VFeP2S6 (C2): pressure required for a target lattice parameter b

Search over the pressure for VFeP2S6 (C2), target lattice parameter b 10.31 Å, tolerance 0.01 Å. Method rVV10, program unnamed. Available settings for the runs: 0, 1, 2, 3 and 4 GPa. No other values can be run.

Initial setting 0 GPa. Result: 10.47 Å. Value too high at this point. Because pressure usually shortens the lattice parameters, the correction points toward 1 GPa. Run at 1 GPa: 10.43 Å. A linear estimate gives about 4.0 GPa. Run at 4 GPa, nearest possible: 10.31 Å. That meets the target 10.31 Å within tolerance. Search stopped after three runs.